PdPt3Bi8 (R-3): choosing the share of Bi replaced by Sb to reach a given volume per atom

The question here is at which share of Bi replaced by Sb the volume per atom of PdPt3Bi8 (R-3) reaches 26.98 Å³, within 0.20 Å³. I answered it with PBE calculations in SIESTA 5.4.2. Only a fixed set of settings could be run, namely 0, 12.5, 62.5, 87.5 and 100 %.

At 100 %, the first calculation yielded 23.83 Å³. Since the first result, taken at the outermost setting, was too low, only one direction was left to explore. The next run used 62.5 % and returned 24.97 Å³. The direction was correct, the distance not. At 12.5 %, further along, the result was 26.46 Å³. Going further in the same direction, to 0 %, gave 26.88 Å³. The result meets the target of 26.98 Å³ within the tolerance, which ended the search after four runs.